# Adjusting the biaxial strain in the (110) plane to obtain a chosen density for YTaGa3Ag3 (P-4m2)

To find the biaxial strain in the (110) plane at which YTaGa3Ag3 (P-4m2) has a density of 8.91 g/cm³, within 0.01 g/cm³, a series of r2SCAN calculations was run in VASP 6.6.1. Runs can be performed at 0, +0.5, +1 and +1.5 %, and at no settings in between.

At +1 %, the first calculation gives a value of 8.96 g/cm³.

At this point the result is too high. It is known that stretching a crystal usually lowers its density. This points the search toward +1.5 %, where the value is 8.91 g/cm³.

The result lies within the tolerance, and the search is complete after two runs.